Using Quantum ESPRESSO with PBEsol, we search for the strain along [001] under uniaxial stress at which the volume per atom of BaSnO3 (Imma) comes to 14.028 Å³ within 0.010 Å³. We can run calculations at -1.6, -0.8, 0, +0.8 and +1.6 %, and at no other settings.

At 0 %, the starting point, the result is 14.078 Å³. So far the value is too high. Since stretching a crystal usually gives it more volume, the next run moves to the side that this points to, with −1.6 %, and gives 13.973 Å³. A straight line through the last two runs reaches the target at about −0.76 %. The nearest available setting is −0.8 %, which gives 14.033 Å³. This is close enough to the target of 14.028 Å³, within the tolerance, and the search ends after three runs.